# Searching among crystals that contain molybdenum for a given Young's modulus

Which of 11 crystals that contain molybdenum has a Young's modulus of 59.63 GPa, to within 0.90 GPa? To answer this, the Young's modulus is calculated for one candidate at a time, with SevenNet-0+D3(BJ) in SevenNet. The following table shows the volume per atom of the candidates, as found in earlier calculations.

| candidate | volume per atom (Å³) |
|---|---|
| W2MoSe3S3 (Cm) | 18.7 |
| Mo2TeSe3 (P-3m1) | 21.2 |
| WMoTe4 (Cm) | 24.4 |
| WMoSe2S2 (P-6m2) | 18.6 |
| Mo4TeSe7 (Pm) | 20.7 |
| Mo2TeS3 (Imm2) | 19.5 |
| WMoTe2Se2 (P-6m2) | 22.1 |
| CrMoS4 (P-6m2) | 16.3 |
| MoTeSe (P-6m2) | 22.2 |
| WMo3Se2S6 (Imm2) | 17.9 |
| Mo4Te3Se5 (Pm) | 22.0 |

Within crystals that contain molybdenum, earlier calculations suggest that a larger volume per atom usually comes with a lower Young's modulus. That tendency guides which candidate is tried next.

We start with MoTeSe. Its Young's modulus is 49.21 GPa.

Since the value falls short of the target, the next candidate should have a smaller volume per atom. This is Mo2TeS3, at 19.5 Å³, which yields 45.82 GPa.

The result for Mo2TeS3 moved away from the target, against the rule of thumb, so volume per atom is not all that counts. The search goes on. As the result lies below the target, the next choice is CrMoS4, with a smaller volume per atom of 16.3 Å³. It gives 73.89 GPa.

From the last two results, a straight line suggests a volume per atom of about 17.9 Å³. The remaining candidate closest to this is WMo3Se2S6 (17.9 Å³), giving 69.46 GPa.

The result is above the target. We therefore move to a larger volume per atom and take W2MoSe3S3 (18.7 Å³), which gives 60.36 GPa.

That matches the target, 59.63 GPa, and the search ends here.